Tuning the lattice parameter b of Si4GeC3 (Pmm2) by pressure

This section finds the pressure at which the lattice parameter b of Si4GeC3 (Pmm2) comes to 2.9857 Å, within 0.0030 Å, using calculations with rev-vdW-DF2 in VASP. Calculations are available only at 0, 2, 4, 6 and 8 GPa.

The calculation at 0 GPa, the first in the series, gives 3.0327 Å. So far the value is too high. It is known that pressure usually shortens the lattice parameters, and this points to 4 GPa as the next setting. The calculation there gives 3.0011 Å.

On a straight line through the last two runs, the target falls at roughly 5.9 GPa. The next run is therefore at 6 GPa, which gives 2.9857 Å. The result is within the tolerance, and with that the search is complete after three runs.